**Matching a required density among crystals of space group I-42m that contain oxygen**

Which of 15 crystals of space group I-42m that contain oxygen has a density of 6.66 g/cm³, within 0.10 g/cm³? The density is calculated with SevenNet-l3i5 in SevenNet 0.13.0 for one candidate at a time. The search can draw on the mean atomic mass of each candidate, already known and given in the table below.

```
candidate  mean atomic mass (u)
SrHfAl2O6                    42
Hf3SnO8                      65
YAl2BiO6                     45
SrCaSn2O6                    46
La2ZrPbO6                    67
BaZrAl2O6                    38
Na3VO4                       23
CaTiAl2O6                    24
SrTiAl2O6                    29
LaLuTi2O6                    51
MgZn3O4                      36
RbLaSn2O6                    56
BaTiAl2O6                    34
CaHfAl2O6                    37
SrCaTi2O6                    32
```

For crystals of space group I-42m that contain oxygen, previous results indicate that the density is mostly higher where the mean atomic mass is higher. The search uses this to select candidates.

The first candidate is CaTiAl2O6, whose density comes out as 4.05 g/cm³. To raise the value, a crystal with a higher mean atomic mass is needed. YAl2BiO6, with 45 u, gives 6.98 g/cm³. A straight line through the last two results suggests a mean atomic mass near 43 u. SrHfAl2O6, at 42 u, is the nearest remaining candidate and yields 6.71 g/cm³. The result agrees with 6.66 g/cm³ within the tolerance, which identifies this crystal as the one sought.